# Determination of the biaxial strain in the (0001) plane that gives VS2 (CdI2 type) the required Fermi velocity

This section describes a search for the biaxial strain in the (0001) plane that brings the Fermi velocity of VS2 (CdI2 type) to 3.3 ×10⁵ m/s, within 0.1 ×10⁵ m/s. All runs use LDA in CP2K. The set of admissible settings is restricted to 0, +1.2, +2.4 and +3.6 %.

Starting at +3.6 %, the value obtained is 2.7 ×10⁵ m/s. With the first run placed at the limit of the range and its value below the target, the choice of direction is fixed. The workflow proceeds to +2.4 %, for which the result is 3.0 ×10⁵ m/s.

Fitting a straight line to the two most recent runs gives an estimate of about +1.2 %. The nearest setting that can be used is +1.2 %, where the result is 3.4 ×10⁵ m/s. As this lies within the tolerance, the search terminates here.